Among 9 films with (10-10) faces that contain oxygen, one with a minimum direct gap of 0.958 eV within 0.100 eV is sought. Each candidate is calculated separately using PBEsol in GPAW. The table below lists the mean nearest-neighbour distance of each candidate, taken from earlier calculations.

```
candidate       crystal structure                    film  mean nearest-neighbour distance (Å)
Zn3S2O(10-10)                   –  10 Å, O at the surface                                 2.11
Mg2ZnO3(10-10)              P-3m1                   5.2 Å                                 1.97
SnO2(10-10)                P3_121                   7.6 Å                                 1.96
Zn3Se2O(10-10)                  –  10 Å, O at the surface                                 2.19
SiO2(10-10)                P3_121                  10.0 Å                                 1.61
Zn2TeO(10-10)                   –   7 Å, O at the surface                                 2.14
BaSr2O3(10-10)              P-3m1                   6.4 Å                                 2.33
HfSiO4(10-10)              P6_3mc                   5.1 Å                                 1.70
ZnO(10-10)               wurtzite                   8.4 Å                                 1.90
```

For films with (10-10) faces that contain oxygen, earlier results indicate that the minimum direct gap is mostly smaller when the mean nearest-neighbour distance is larger. This rule guided the next choice.

The first calculation is for SiO2(10-10) and gives 3.880 eV. Since the value is too high, the next candidate should have a larger mean nearest-neighbour distance. Zn2TeO(10-10) (2.14 Å) is chosen and gives 1.069 eV. A straight line through the last two results puts the target at a mean nearest-neighbour distance of about 2.16 Å. Of the crystals left, Zn3Se2O(10-10) comes nearest, at 2.19 Å, and gives 0.965 eV. With this result the search is complete: this crystal is the one required.